I look for the strain along [110] under uniaxial stress at which the volume per atom of YSc2InN4 (I-4m2) comes to 12.825 Å³, within 0.010 Å³, using PET-OMat-S in UPET. Only the settings -1.6, -0.8, 0, +0.8 and +1.6 % can be calculated here.

Starting at +1.6 %, I get 12.882 Å³.
Because stretching a crystal usually gives it more volume and the current value is too high, the next setting to try is 0 %. It gives 12.765 Å³.
The last two runs, joined by a straight line, point to about +0.82 %. I take +0.8 % as the nearest setting and obtain 12.823 Å³.
This result is within the tolerance, which ends the search after three runs.